### Among crystals of space group Pmm2 that contain sulfur, a crystal with the right degree of spin polarisation near the Fermi level

The task is to pick out, among 8 crystals of space group Pmm2 that contain sulfur, one with a degree of spin polarisation near the Fermi level of 44.3 %, within 3.0 %. Each candidate is calculated in turn with PBEsol in VASP.

Each candidate comes with a known mean atomic mass, collected in the table below.

\begin{tabular}{lr}
\hline
candidate & mean atomic mass (u) \\
\hline
MnPdS2 & 56.4 \\
KVSO & 34.5 \\
BaFeTeS & 88.2 \\
BaVSO2 & 50.5 \\
BaMnTeS & 88.0 \\
Fe4Te3S & 79.8 \\
BaCrTeS & 87.2 \\
VCuSeS & 56.4 \\
\hline
\end{tabular}

Earlier results for crystals of space group Pmm2 that contain sulfur offer a useful guide: among them, a higher mean atomic mass mostly goes with a lower degree of spin polarisation near the Fermi level. That pattern shapes the choice of which candidate to try.

1. The search starts with KVSO, which gives 99.9 %.
2. That is too high, so the next candidate should have a higher mean atomic mass: Fe4Te3S, with 79.8 u. It gives 19.0 %.
3. The result falls short, which calls for a crystal with a lower mean atomic mass. The choice falls on MnPdS2, at 56.4 u, and the calculation gives 44.0 %.

That falls inside the tolerance, so this is the crystal the search set out to find.